We search 13 crystals that contain selenium for a minimum direct gap of 2.05 eV, allowing 0.05 eV. The candidates are calculated one after another with PBEsol0, using VASP. Before these calculations, the structures had been relaxed with PBE+D3(BJ). The following table gives the known mean atomic mass for each candidate.

| candidate | mean atomic mass (u) |
|---|---|
| HfSeS (P-3m1) | 96.5 |
| WMo3Se8 (Pmm2) | 92.0 |
| Ga4TeSe2S (P3m1) | 74.6 |
| In4TeSe2S (P3m1) | 97.1 |
| Sn4Se3S5 (P3m1) | 72.7 |
| Mo2TeSe3 (P3m1) | 92.7 |
| BiSbSe3 (P2_1/m) | 113.5 |
| Al2TeSe (R3m) | 65.1 |
| Sb4Te3Se3 (Pm) | 110.7 |
| In4Te2SeS (P3m1) | 103.2 |
| Al4Te2SeS (P3m1) | 59.3 |
| WMoTe2Se2 (P-6m2) | 115.5 |
| GaSe (P-6m2) | 74.3 |

In crystals that contain selenium, as earlier results show, the minimum direct gap is mostly smaller where the mean atomic mass is higher. This points to which candidate to take. First, In4TeSe2S is calculated. The result is 1.53 eV. This is too low, so the next candidate should have a lower mean atomic mass: Ga4TeSe2S, with 74.6 u. It gives 1.76 eV. Too low. A lower mean atomic mass should help, so the next candidate is Al2TeSe, with a mean atomic mass of 65.1 u. It gives 2.59 eV. A linear estimate based on the last two results points to a mean atomic mass of about 71.3 u. We take Sn4Se3S5, whose mean atomic mass of 72.7 u is closest among those left, and get 2.06 eV. The search is therefore complete after four runs, and this crystal is the answer.